Among 9 crystals that contain chromium, I searched for a degree of spin polarisation near the Fermi level of 60 % within 1 %, running r2SCAN+rVV10 in VASP for one candidate at a time. The structures had been relaxed with PBE beforehand.

Candidates with their known mean atomic mass:

\begin{tabular}{lr}
\hline
candidate & mean atomic mass (u) \\
\hline
Cr2BiP (P-6m2) & 86.0 \\
MnCrBi2 (P-3m1) & 131.2 \\
Hf2CrN3 (P-3m1) & 75.2 \\
CrWSiN (Pmm2) & 69.5 \\
CrAuSe2 (P-3m1) & 101.7 \\
Nb2CrN3 (Immm) & 46.6 \\
Cr2SbP (P-6m2) & 64.2 \\
NbCr3N4 (P4/mmm) & 38.1 \\
Hf2TiCrN4 (P2/m) & 64.1 \\
\hline
\end{tabular}

Earlier results for crystals that contain chromium show that those with a higher mean atomic mass mostly have a higher degree of spin polarisation near the Fermi level. That guides the choice here. Cr2SbP first: 16 %. That is below target. Next is MnCrBi2, with a higher mean atomic mass of 131.2 u. Result: 60 %. That is close enough to 60 % to be within the tolerance, so this crystal is the one sought.